# Finding the share of Si replaced by Sn that gives SiGe (zinc blende) the wanted lattice parameter a

At which share of Si replaced by Sn does SiGe (zinc blende) have a lattice parameter a of 5.97 Å? We accept a deviation of 0.03 Å. The calculations use PBEsol in GPAW. You can run the calculation at 0, 25, 50, 75 and 100 %, but at no other setting.

The search starts at 25 %, with a result of 5.69 Å. The result is below the target. To find the direction, we run at 75 %. This gives 5.97 Å. This is within the tolerance, so the search ends.